## Effect of pressure on the maximum zone-centre phonon frequency without LO shift of Al2GaInN4 (P-42m)

Target: a maximum zone-centre phonon frequency without LO shift of 687.4 cm⁻¹ for Al2GaInN4 (P-42m), within 2.0 cm⁻¹. Setting varied: pressure. Method: PBE in Quantum ESPRESSO 7.5. The data set covers 0, 2.5, 5 and 7.5 GPa and no other settings.

The search begins at 0 GPa, with a result of 653.6 cm⁻¹. At the end setting of the first run, the value was too low. So the search can only move one way. 5 GPa comes next, with a result of 675.5 cm⁻¹. A straight line through the last two runs reaches the target at about 7.7 GPa. The nearest available setting is 7.5 GPa. It gives 686.4 cm⁻¹. The target is met within the tolerance. The search ends after three runs.